# Finding the pressure that gives AlNi (CsCl type) a wanted Fermi velocity

Question: what pressure gives AlNi (CsCl type) a Fermi velocity of 7.82 ×10⁵ m/s, within 0.01 ×10⁵ m/s? Runs at several settings with LDA in GPAW 26.7.0 answer it. The calculations are limited to 0, 2.5, 5 and 10 GPa, and no other settings are possible.

Starting at 0 GPa, the value comes out as 7.63 ×10⁵ m/s. Next run: 2.5 GPa, which gives 7.68 ×10⁵ m/s. It was chosen because the first run used a setting at one end of the range and gave too low a value, so all remaining candidates lie on one side. The linear estimate from the last two runs is about 9.5 GPa. The nearest setting that can be used is 10 GPa. It gives 7.82 ×10⁵ m/s. With this, the target 7.82 ×10⁵ m/s is met within the tolerance. The search is complete.